### Identifying a crystal of specified volume per atom among crystals of the Cu3Au type that contain platinum

This search examines 11 crystals of the Cu3Au type that contain platinum for a volume per atom of 16.348 Å³, with a tolerance of 0.100 Å³. Each candidate is calculated individually with PBEsol, using GPAW.

As a basis for the selection, the table lists the previously known mean atomic mass of each candidate.

\begin{tabular}{lr}
\hline
candidate & mean atomic mass (u) \\
\hline
GaPt3 & 164 \\
Cu3Pt & 96 \\
ScPt3 & 158 \\
AlPt3 & 153 \\
Au3Pt & 196 \\
CuPt3 & 162 \\
Ag3Pt & 130 \\
NiPt3 & 161 \\
LuPt3 & 190 \\
YPt3 & 169 \\
AgPt3 & 173 \\
\hline
\end{tabular}

Since earlier results for crystals of the Cu3Au type that contain platinum show a larger volume per atom mostly where the mean atomic mass is higher, the candidates are chosen with this in view.

1. Starting with Ag3Pt, one obtains a volume per atom of 16.098 Å³.
2. As the result falls short of the target, the next candidate should have a higher mean atomic mass. AlPt3, at 153 u, is chosen and yields 14.565 Å³.
3. Contrary to expectation, the result for AlPt3 moves away from the target. Since the mean atomic mass does not account for everything, the search is continued. Since the result is too low, the search moves to a higher mean atomic mass. The candidate LuPt3, whose mean atomic mass is 190 u, gives 16.353 Å³.

Accordingly, this is the crystal sought, and the search is concluded.